In this example, the biaxial strain in its plane is sought at which the mean nearest-neighbour distance of Bi5SbTe8Se (single layer) reaches 3.0448 Å, within 0.0020 Å. The question is answered by calculations with r2SCAN in VASP. Runs are restricted to a fixed set of settings, namely -2, -1, 0, +1 and +2 %.

A value of 3.0647 Å is found in the first run, which is made at 0 %.

The result obtained so far is too high. This can be corrected by using the fact that stretching a crystal usually moves its atoms apart. On that basis −2 % is chosen, giving 3.0446 Å.

The result is close enough to the target, 3.0448 Å, and no further runs are needed. In total, two runs were made.

By interpolation between the runs, a value of exactly 3.0448 Å is expected at about −1.98 %.